Target: volume per atom of ZrTiCN (R3m) equal to 10.846 Å³, tolerance 0.007 Å³. Variable: strain along [1-100] under uniaxial stress. Method: PET-OMAD-S. Program: UPET. Runs are available only at the following settings: -2.4, -1.6, -0.8 and 0 %.

Run 1, at 0 %: 10.935 Å³. As stretching a crystal usually gives it more volume, a value that is too high indicates on which side to continue. The next run uses -0.8 % and yields 10.889 Å³. A straight line through the last two runs reaches the target at about -1.55 %. The nearest available setting is -1.6 %, which gives 10.843 Å³. This meets the target within the tolerance, which concludes the search.